The share of Ca replaced by Ba at which CaBiS2F (single layer) reaches a chosen lattice parameter a

Using PET-OMat-S+D3(BJ) in UPET, we calculate the lattice parameter a of CaBiS2F (single layer) at several values of the share of Ca replaced by Ba until it reaches 3.9979 Å, within 0.0100 Å. Calculations are available only at 0, 25, 50, 75 and 100 %, so the answer has to be chosen from among these settings.

Starting at 75 %, the result is 4.0999 Å. Since the result is too high and a single point gives no direction, a second run at 50 % is needed. It yields 4.0598 Å. Drawing a straight line through the last two results, we expect the target near 11 %. We therefore run at 0 %, the closest available setting, and obtain 3.9281 Å. A straight line through the last two runs reaches the target at about 26 %. The nearest available setting is 25 %, which gives 3.9948 Å. The result agrees with 3.9979 Å to within the tolerance, and no further runs are needed.

For reference, all of these runs are collected in the following table in the order they were made.

```
share replaced (%)   a (Å)
75                  4.0999
50                  4.0598
0                   3.9281
25                  3.9948
```